The target is a volume per atom of 12.421 Å³ (within 0.020 Å³) for Ti3MoN2 (Imm2). Calculations with PBE in the unnamed code locate the required biaxial strain in the (001) plane. We considered exclusively the values -3, -2, -1 and 0 %.

A first calculation at 0 % returns 12.564 Å³. Physical reasoning sets the next step: stretching a crystal usually gives it more volume. As the value is too high, the search continues at -2 % and obtains 12.263 Å³. The linear estimate from the last two runs is about -1.0 %. At -1 %, nearest to it, the result is 12.417 Å³. This value is within the tolerance, and the search stops here after three runs.

The table below collects every run reported here, ordered as carried out.

```
strain (%)  volume per atom (Å³)
0                         12.564
-2                        12.263
-1                        12.417
```